**Screening crystals of space group Pm that contain sulfur for a specified density**

The aim is to find, among 9 crystals of space group Pm that contain sulfur, one with a density of 6.36 g/cm³, within 0.07 g/cm³. Candidates are calculated one by one with HSE06+D3 in VASP 6.6.1. The table below lists the mean atomic mass already known for each candidate.

| candidate | mean atomic mass (u) |
|---|---|
| Ga4Se3S | 68 |
| Al2Bi2Te3S3 | 95 |
| HfTiS6 | 52 |
| Ga2Bi2Te3S3 | 104 |
| Mo2SeS3 | 61 |
| Bi2Sb2Te3S3 | 114 |
| InSbS | 90 |
| Y2Bi2Te3S3 | 107 |
| In2Sb2SeS | 97 |

Earlier results for crystals of space group Pm that contain sulfur show that those with a higher mean atomic mass mostly have a higher density. This guides the choice.

1. Run 1 is In2Sb2SeS. Its density is 4.97 g/cm³.
2. Too low. The next choice is Bi2Sb2Te3S3, whose mean atomic mass is higher at 114 u. It yields 6.32 g/cm³.

This crystal meets the criterion, so no further candidates are checked.